Runs with PET-OMat-S in UPET are used to determine the pressure at which TaNb2N3 (C2/m) has a lattice parameter c of 6.1636 Å, within 0.0040 Å. Results can only be obtained for 0, 5, 10 and 15 GPa.

A first run at 5 GPa yields 6.2206 Å.

At this stage the result is too high. It is known that pressure usually shortens the lattice parameters, so the search moved to 10 GPa, which gave 6.1912 Å.

A straight line through the last two runs reaches the target at about 14.7 GPa. The nearest available setting is 15 GPa, which gives 6.1657 Å.

As this is within the tolerance around the target, the search ends.